Target: a mean nearest-neighbour distance of 2.0228 Å ± 0.0003 Å for TiMoN2 (P-6). Setting varied: strain along [11-20] under uniaxial stress. Method: PET-OMat-S in UPET 0.3.1. Runs are available only at -1, 0, +1 and +2 %.

A first calculation at +1 % yields 2.0237 Å.

The last result is too high. Given that stretching a crystal usually moves its atoms apart, the search continues with -1 %. The result there is 2.0164 Å.

Between -1 % and +1 % lies the target, so 0 % is run and gives 2.0221 Å.

Between the adjacent settings 0 % and +1 % the result crosses 2.0228 Å, yet neither run is within the tolerance. Of the two, 0 % is closer, giving 2.0221 Å. A linear estimate puts the crossing at about +0.4 %.